We search 14 crystals of space group I-42d for an elastic constant C44 of 144.4 GPa within 5.0 GPa, running PBE in VASP 6.6.1 for one candidate after another.

Known values of formation energy from earlier calculations are collected here for all candidates.

```
candidate  formation energy (eV/atom)
BeGeAs2                         -0.17
SiS2                            -0.63
MgHfAs2                         -0.50
MgSnN2                          -0.34
GeSe2                           -0.26
SiSnC2                           0.28
ZnCdTe2                         -0.46
LiInSe2                         -0.88
SiSe2                           -0.42
SiPbC2                           0.62
SnSe2                           -0.31
ZnGeAs2                         -0.16
ZnBeS2                          -0.92
BeSiAs2                         -0.21
```

Earlier results for crystals of space group I-42d show that those with a higher formation energy mostly have a higher elastic constant C44. This guides the choice of the next candidate. For MgHfAs2, the first candidate, the calculated elastic constant C44 is 15.4 GPa. That is too low, so a crystal with a higher formation energy comes next: SiPbC2, with a formation energy of 0.62 eV/atom. It gives 143.9 GPa. It is the crystal that was looked for, found after two runs.